For ScAlInN3 (P3m1), the strain along [0001] under uniaxial stress is sought that yields a mean nearest-neighbour distance of 2.203 Å, with a tolerance of 0.001 Å. Answers are obtained from PET-OMat-S calculations carried out with UPET. The set of settings at which runs were possible comprises 0, +1, +2 and +3 % and no others.

A first calculation is made at 0 %, giving 2.189 Å. The current value is too low. As stretching a crystal usually moves its atoms apart, the appropriate next setting is +1 %, for which the calculation returned 2.193 Å. The straight line through the preceding two runs meets the target at roughly +3.5 %. At the nearest available setting, +3 %, the result is 2.203 Å. The value thus meets the target of 2.203 Å within the stated tolerance, and the search ends here after three runs.

All runs described above are collected in the table below, in chronological order.

<table>
<tr><th>strain (%)</th><th>mean nearest-neighbour distance (Å)</th></tr>
<tr><td>0</td><td>2.189</td></tr>
<tr><td>1</td><td>2.193</td></tr>
<tr><td>3</td><td>2.203</td></tr>
</table>